I looked for the pressure at which the lattice parameter c of ScInSi2O7 (C2) comes to 4.6774 Å, within 0.0050 Å, using PBEsol in GPAW. Runs are possible only at 0, 3, 6 and 12 GPa.

Starting at 0 GPa gives 4.7270 Å. The value so far is too high. Since pressure usually shortens the lattice parameters, the next run was 3 GPa, which gave 4.6994 Å. A straight line through the last two runs reaches the target at about 5.4 GPa. The nearest available setting is 6 GPa, which gives 4.6740 Å. The result is within the tolerance. The search is finished after three runs.